## Tuning the strain normal to the plane of SiGeN2 (R3m) by biaxial strain in the (0001) plane

For SiGeN2 (R3m), the question is which biaxial strain in the (0001) plane gives a strain normal to the plane of −1.2 %, with a tolerance of 0.2 %. The runs use MACE-MPA-0+D3(BJ) in MACE. Calculations are available only at -2, -1, +1 and +2 %.

The first run, at +1 %, gives −0.7 %.
So far the value is too high. It is known that a crystal that is stretched in a plane usually gets thinner across it, and this points to +2 % as the next setting. The calculation there gives −1.2 %.
The target is reached within the tolerance, and the search finishes here.